**Search for a target band gap among crystals of space group Pmc2_1**

The aim is to find, among 9 crystals of space group Pmc2_1, one with a band gap of 3.483 eV within 0.100 eV. Candidates are calculated one after the other with r2SCAN+rVV10 in VASP. The geometries were taken from an earlier relaxation with PBE+D3(BJ).

Each candidate's mean atomic mass is known beforehand and is given here.

| candidate | mean atomic mass (u) |
|---|---|
| SO2 | 21 |
| W2TeS3 | 99 |
| Mo2SeS3 | 61 |
| Sb2SeSI2 | 101 |
| TeO2 | 53 |
| Sn2SeS3 | 69 |
| SeO2 | 37 |
| BiSbTe3 | 143 |
| BiSbSe2I2 | 124 |

The choice is guided by earlier results for crystals of space group Pmc2_1, in which a higher mean atomic mass mostly coincides with a smaller band gap.

For the first candidate, SO2, the band gap comes out as 4.511 eV. This is too high, so a crystal with a higher mean atomic mass is next: TeO2, with a mean atomic mass of 53 u. It gives 3.479 eV. This crystal meets the target of 3.483 eV within the tolerance, and the search stops.